This section describes a search among 13 crystals with the Heusler structure for a lattice parameter a of 5.8908 Å, with a tolerance of 0.0200 Å. Calculations are performed with PW91 in GPAW 26.7.0, one candidate at a time. The candidates are listed below together with their mean atomic mass, which is known beforehand.

```json
[
  {"candidate": "TiZn2Ni", "mean atomic mass (u)": 59.33},
  {"candidate": "ScZn2Ni", "mean atomic mass (u)": 58.60},
  {"candidate": "AlNi2W", "mean atomic mass (u)": 82.05},
  {"candidate": "CuRh2Sn", "mean atomic mass (u)": 97.02},
  {"candidate": "LiAl2Co", "mean atomic mass (u)": 29.96},
  {"candidate": "TiNbRu2", "mean atomic mass (u)": 85.73},
  {"candidate": "MnNi2Ge", "mean atomic mass (u)": 61.24},
  {"candidate": "TiAl2Co", "mean atomic mass (u)": 40.19},
  {"candidate": "NbIrRu2", "mean atomic mass (u)": 121.82},
  {"candidate": "Y2ZnCu", "mean atomic mass (u)": 76.68},
  {"candidate": "Mn2AlW", "mean atomic mass (u)": 80.17},
  {"candidate": "Al2FeCo", "mean atomic mass (u)": 42.19},
  {"candidate": "MnInNi2", "mean atomic mass (u)": 71.79}
]
```

Candidates are selected using a trend found in earlier results for crystals with the Heusler structure: those with a higher mean atomic mass mostly have a larger lattice parameter a.

The calculation of TiZn2Ni is carried out first and gives 6.0033 Å.

A lower mean atomic mass is sought in the next candidate because the last result lies above the target. This leads to ScZn2Ni, with 58.60 u, which gives 6.1826 Å.

Contrary to expectation, ScZn2Ni gives a value further from the target. This indicates that the mean atomic mass is not all that counts, and further candidates are considered. A lower mean atomic mass is sought in the next candidate because the last result lies above the target. This leads to TiAl2Co, with 40.19 u, which gives 6.0624 Å.

This result is above the target, so a crystal with a lower mean atomic mass is taken next: LiAl2Co, whose mean atomic mass is 29.96 u. It gives 5.8717 Å.

The search ends here, since this crystal reaches the target of 5.8908 Å within the tolerance after four runs.